# The estimated Vickers hardness of crystals that contain gallium compared with a target value

We look for a crystal with an estimated Vickers hardness of 4.1 GPa, allowing 0.3 GPa, among 8 crystals that contain gallium. One candidate at a time is calculated with PET-OMat-S in UPET 0.3.1. Earlier calculations give the formation energy for every candidate, as listed below.

| candidate | structure | formation energy (eV/atom) |
|---|---|---|
| AlGa2SbP2 | I-4m2 | -0.34 |
| GaIn2Sb3 | I-4m2 | -0.11 |
| Al2Ga4As3P3 | Cm | -0.42 |
| AlGa2PN2 | I-4m2 | -0.58 |
| Al3Ga4As7 | R3m | -0.40 |
| Al2Ga2SbAs2P | Ama2 | -0.34 |
| GaB2PN2 | I-4m2 | -0.32 |
| Ga3InSb2As2 | Amm2 | -0.18 |

Within crystals that contain gallium, the estimated Vickers hardness has mostly been lower where the formation energy is higher, according to earlier results. This rule, limited to crystals that contain gallium, steers the choice of candidates.

1. We begin with GaB2PN2. Its estimated Vickers hardness comes out as 22.9 GPa.
2. The value is too high. A higher formation energy should help, so GaIn2Sb3 (-0.11 eV/atom) is next. Its result is 2.9 GPa.
3. Since the result lies below the target, we turn to a crystal with a lower formation energy. This is Ga3InSb2As2, at -0.18 eV/atom, and it gives 4.2 GPa.

The search ends with this crystal, after three runs.